The question here is at which share of B replaced by Al the lattice parameter a of BN (single layer) reaches 2.958 Å, within 0.020 Å, and we answer it with PET-OMAD-S calculations in UPET 0.3.1. We're limited here, because the only settings available for a run are 0, 25, 50 and 75 %.

Our opening run at 25 % yields 2.671 Å. We're too low, and we need a second point to see the trend, so we run at 75 %. The result is 2.971 Å. At 75 % the result is 2.971 Å, close enough to 2.958 Å, and the search ends after two runs. Between the runs, an interpolation puts the exact value of 2.958 Å at about 72.8 %.